The search covers 13 crystals that contain strontium, looking for a linear thermal expansion coefficient at 300 K of 16.5 ×10⁻⁶/K within 0.4 ×10⁻⁶/K, and each candidate is calculated individually with PBEsol in Quantum ESPRESSO.

The table below lists the bulk modulus for each candidate, taken from earlier calculations.

| candidate | structure | bulk modulus (GPa) |
|---|---|---|
| SrAlSiH | P3m1 | 54.7 |
| SrCaO2 | P4/mmm | 103.1 |
| Ba3Sr | Fm-3m | 10.1 |
| SrSi2 | I4_1/amd | 59.3 |
| SrCd3O4 | Pm-3m | 126.1 |
| SrLi | CsCl type | 12.9 |
| Sr2FeH6 | Fm-3m | 54.9 |
| SrCa3Se4 | Pm-3m | 50.3 |
| SrCd2Sb2 | P-3m1 | 43.1 |
| Sr2Si | Pnma | 30.8 |
| BaSr | CsCl type | 10.6 |
| Sr2H2BrCl | P4mm | 39.5 |
| BaSrMg4Sb4 | C2/m | 40.1 |

For crystals that contain strontium, earlier results show that the linear thermal expansion coefficient at 300 K is mostly smaller where the bulk modulus is higher, so the search follows that trend. Starting with SrCd2Sb2, the calculation gives 14.4 ×10⁻⁶/K. The value falls short, so the next choice is Sr2Si, whose bulk modulus of 30.8 GPa is lower. Its result is 16.5 ×10⁻⁶/K. This crystal fits the requirement, so no further candidates need to be checked.